## Finding the share of H replaced by O at which ScH2 (fluorite) reaches a given distance to the site's neighbours

The target is a distance to the site's neighbours of 2.0574 Å for ScH2 (fluorite), within 0.0004 Å, and the setting to find is the share of H replaced by O. The runs used r2SCAN in VASP. Runs are possible only at 0, 3.12, 6.25 and 12.5 %.

Starting at 0 % gives 2.0662 Å. With the first run at the limit of the range giving a value that was too high, every remaining setting lies on one side of it. Next in line was 3.12 %, which gave 2.0631 Å. A straight line through the last two runs reaches the target at about 8.9 %. The nearest available setting is 6.25 %, which gives 2.0630 Å. Since the last step helped but not enough, the next setting is 12.5 %, which gives 2.0574 Å. This meets the target of 2.0574 Å within the tolerance, and the search stops after four runs.